**Which of the crystals that contain caesium reaches the target volume per atom**

The target is a volume per atom of 38.61 Å³, within 0.70 Å³, among 9 crystals that contain caesium. We evaluate the candidates singly with PBE in VASP.

For every candidate, we know the mean atomic mass in advance, as the table shows.

\begin{tabular}{lr}
\hline
candidate & mean atomic mass (u) \\
\hline
CsRb3Br2Cl2 (I4/mmm) & 78 \\
CsK3Se6 (Cm) & 72 \\
Cs2Pb2I3Cl3 (P-4m2) & 117 \\
Cs5Ca2As3 (I4/mmm) & 97 \\
CsKScAgCl6 (F-43m) & 54 \\
Cs4PbTeC (R3m) & 125 \\
Cs2Y2Cd2Te5Se (Amm2) & 115 \\
CsRbI8 (Pc) & 123 \\
Cs2Sn2Br3Cl3 (P4mm) & 85 \\
\hline
\end{tabular}

The search draws on earlier results for crystals that contain caesium, in which the volume per atom is mostly larger where the mean atomic mass is higher.

For Cs4PbTeC, the first candidate, we obtain a volume per atom of 58.50 Å³.

Since the value lies above the target, we choose a lower mean atomic mass and calculate CsK3Se6 (72 u), which gives 34.19 Å³.

From a linear estimate, the target lies at a mean atomic mass of about 82 u. Among the candidates left, Cs2Sn2Br3Cl3 is closest with 85 u, giving 38.32 Å³.

This crystal is the one the search looks for, so it ends here.